Question: which of 11 crystals that contain sulfur has a maximum zone-centre phonon frequency without LO shift of 539.79 cm⁻¹, within 10.00 cm⁻¹? The maximum zone-centre phonon frequency without LO shift is calculated for one candidate at a time, with PBE in GPAW 26.7.0. The table below gives the mean nearest-neighbour distance of the candidates as found in earlier calculations.

```
candidate   structure  mean nearest-neighbour distance (Å)
TiTl2As2S6        P-3                                2.473
ScTaS2          P-3m1                                2.557
Zn2TeS            R3m                                2.438
Cu3AgSO           R3m                                1.981
ZnHgS2            R3m                                2.416
RbLaS2           R-3m                                3.044
CuAgS            Cmcm                                2.336
ZnSnSeS          P3m1                                2.525
LiInS2           P3m1                                2.436
KPS3             C2/m                                2.297
Cd2Hg2TeS3       P3m1                                2.614
```

For crystals that contain sulfur, earlier results link a larger mean nearest-neighbour distance with a lower maximum zone-centre phonon frequency without LO shift in most cases. Candidates are picked with this in mind.

Run 1 is RbLaS2. Result: 234.95 cm⁻¹. The result lies below the target. The next candidate therefore has a smaller mean nearest-neighbour distance: ZnHgS2, at 2.416 Å, which gives 308.28 cm⁻¹. To bring the value up, Cu3AgSO is chosen (mean nearest-neighbour distance 1.981 Å, smaller). Result: 542.22 cm⁻¹. This crystal fits the target, and the search ends after three runs.